Searching crystals that contain sulfur for a chosen density

The task: find, among 8 crystals that contain sulfur, a crystal whose density comes within 0.100 g/cm³ of 8.184 g/cm³. The unnamed code computes one candidate after the other with PBEsol. The mean atomic mass of every candidate is already known, as the table below lists.

| candidate | mean atomic mass (u) |
|---|---|
| VAgS3 (R3c) | 51.00 |
| Hg5Se4S (R3m) | 135.09 |
| LaNbPb2S6 (Pmm2) | 83.86 |
| Ta2NbPS10 (Pmm2) | 57.60 |
| In2SeS (P4/mmm) | 85.17 |
| K4Se3S3 (P1) | 48.95 |
| MnHg2S3 (I-4m2) | 92.05 |
| Pb2TeS (R-3m) | 143.51 |

For crystals that contain sulfur, earlier results link the two properties: where the mean atomic mass is higher, the density is mostly higher too. That pattern steers the search. VAgS3 goes first, with a density of 4.747 g/cm³. Too low. We turn to Hg5Se4S, whose mean atomic mass is higher at 135.09 u, and obtain 7.975 g/cm³. Drawing a straight line through the latest two points, we expect the target at a mean atomic mass of about 140.53 u. Pb2TeS, with 143.51 u, is the nearest choice and returns 8.137 g/cm³. The result meets the target of 8.184 g/cm³, so this crystal is the answer.